At what pressure does the volume per atom of Zn3CdTe2Se2 (Pm) come to 25.563 Å³, within 0.030 Å³? Calculations with LDA in CP2K provide the answer. Only a fixed set of settings could be run, namely 0, 0.5, 1 and 1.5 GPa.

The first run, at 0 GPa, gave 25.781 Å³. It is known that pressure lowers the volume per atom. Because the current value was too high, this pointed to 1 GPa as the next setting, and the run there gave 25.361 Å³. A linear estimate from the last two results puts the target near 0.52 GPa. I used the closest available setting, 0.5 GPa, which gave 25.566 Å³. With this value inside the tolerance, I ended the search, having made three runs.